This search targets a band gap of 4.775 eV, within 0.200 eV, among 12 crystals of space group C2/m. Each candidate is calculated separately with LAK in VASP 6.6.1. All structures had been relaxed with PBEsol prior to these calculations.

The mean atomic mass of each candidate is already known and listed below.

| candidate | mean atomic mass (u) |
|---|---|
| Al4GeO8 | 23.73 |
| Ti3Cr2N5 | 31.76 |
| LiVS2 | 30.50 |
| In4GeO8 | 50.76 |
| LiCrS2 | 30.76 |
| Ga4GeO8 | 36.89 |
| Co3Ni | 58.87 |
| CdAuP3 | 80.46 |
| Sc2Si2O7 | 23.46 |
| LiCuAgSe2 | 67.26 |
| ScGaO3 | 32.54 |
| AlGaO3 | 28.94 |

Guided by earlier results for crystals of space group C2/m, in which the band gap is mostly smaller where the mean atomic mass is higher, the search proceeds accordingly.

The search begins with Ti3Cr2N5. Its calculated band gap is 0.000 eV.

To raise the result, the search moves to a lower mean atomic mass with Al4GeO8 (23.73 u), which gives 4.945 eV.

This is the crystal sought, and the search ends after two runs.